At which biaxial strain in the (001) plane does the minimum direct gap of LaNbO4 (I4_1/a) come to 4.18 eV, within 0.01 eV? This was determined from PBEsol calculations in Quantum ESPRESSO. Only the settings -3, -1.5, 0, +1.5 and +3 % are accessible in the present set of runs.

A first calculation at 0 % results in 4.25 eV. The value exceeds the target, and with a single run the direction is unknown. At +3 %, a second calculation gives 4.10 eV. At +1.5 %, the setting closest to the linear estimate of +1.4 %, the result is 4.18 eV. The result agrees with the target of 4.18 eV within the tolerance, so the search stopped here.